For 13 crystals with the zinc-blende structure, the maximum zone-centre phonon frequency without LO shift is calculated successively with rSCAN in GPAW until one is found with a value of 191.62 cm⁻¹, within 20.00 cm⁻¹.

For each candidate the volume per atom is known from prior calculations, as set out below.

| candidate | volume per atom (Å³) |
|---|---|
| ZnSe | 22.56 |
| SiC | 10.33 |
| BAs | 13.68 |
| CdTe | 34.99 |
| CdSe | 28.69 |
| GaP | 20.54 |
| AlN | 10.42 |
| InP | 25.58 |
| GaAs | 22.91 |
| CdS | 25.20 |
| PtGe | 21.55 |
| ZnTe | 28.36 |
| InN | 15.52 |

The choice of candidates rests on earlier findings for crystals with the zinc-blende structure, according to which their volumes per atom and maximum zone-centre phonon frequencies without LO shift mostly vary in opposite directions.

The first calculation concerns BAs and yields a maximum zone-centre phonon frequency without LO shift of 702.06 cm⁻¹.

As the result is too high, CdSe is chosen next, its volume per atom of 28.69 Å³ being larger. It produces 163.37 cm⁻¹.

A straight line through the last two results places the target at a volume per atom of about 27.90 Å³. Among the remaining candidates, ZnTe comes nearest, with 28.36 Å³, and gives 177.65 cm⁻¹.

With this value the search is complete, as this crystal meets the requirement.